Search among crystals of space group R-3m for a target elastic constant C11

This search looked among 10 crystals of space group R-3m for one with an elastic constant C11 of 255 GPa, within 10 GPa. Candidates were calculated one after another using PBEsol in Quantum ESPRESSO.

For each candidate, the volume per atom from earlier calculations is given here.

| candidate | volume per atom (Å³) |
|---|---|
| Sr2NCl | 22.335 |
| CaZn3O4 | 10.536 |
| NaCoO2 | 9.309 |
| Cd | 21.172 |
| Mg | 22.601 |
| YOF | 12.887 |
| NaSbSe2 | 25.374 |
| Ti2CO | 9.776 |
| Ba2NCl | 26.957 |
| Ca2NCl | 18.452 |

Among crystals of space group R-3m, a larger volume per atom mostly went with a lower elastic constant C11 in earlier results, and the search made use of this. The first calculation, for Mg, gave an elastic constant C11 of 66 GPa. The result was below the target, and the next candidate was chosen with a smaller volume per atom. This was YOF (12.887 Å³), which gave 240 GPa. A linear estimate from the last two results placed the target near a volume per atom of 12.050 Å³. The closest remaining candidate was CaZn3O4, at 10.536 Å³, which gave 257 GPa. This was the crystal that had been looked for, and the search ended after three runs.